Among 9 films with (110) faces that contain oxygen, we calculate the minimum direct gap of one candidate at a time with r2SCAN in the unnamed plane-wave code, looking for one within 0.10 eV of 5.13 eV.

Previous calculations provide a starting point: the mean nearest-neighbour distance of each candidate, shown here.

\begin{tabular}{lrrr}
\hline
candidate & crystal structure & film & mean nearest-neighbour distance (Å) \\
\hline
LuVO4(110) & I4\_1/amd & 5.0 Å & 1.787 \\
SnPbO3(110) & Cmcm & 6.2 Å & 2.073 \\
LaNbO4(110) & C2/c & 4.9 Å & 1.919 \\
NbBiO4(110) & Cmc2\_1 & 3.8 Å & 1.952 \\
SiO2(110) & rutile & 6.0 Å & 1.692 \\
YPO4(110) & I4\_1/amd & 12.2 Å & 1.667 \\
ThGeO4(110) & I4\_1/amd & 12.8 Å & 1.855 \\
SrZn2CdO4(110) & – & 9 Å, Sr at the surface & 2.148 \\
Mg5Zn2O7(110) & – & 10 Å, Zn at the surface & 2.058 \\
\hline
\end{tabular}

Previous results give us a rule of thumb for films with (110) faces that contain oxygen. When their mean nearest-neighbour distance is larger, their minimum direct gap is mostly smaller, and this guides the choice.

Our first calculation, for NbBiO4(110), gives 3.56 eV. Since the value falls short, we look for a smaller mean nearest-neighbour distance and choose LuVO4(110), with 1.787 Å. Its result is 3.44 eV. With LuVO4(110), the value moved away from the target rather than toward it. The mean nearest-neighbour distance is a guide, not the whole answer, so we carry on. Since the value falls short, we look for a smaller mean nearest-neighbour distance and choose YPO4(110), with 1.667 Å. Its result is 5.51 eV. The linear estimate from the last two results is a mean nearest-neighbour distance of about 1.689 Å. That makes SiO2(110), with 1.692 Å, the nearest remaining match, and it gives 5.08 eV. With this result, the search is over: this is the crystal we wanted, found after four runs.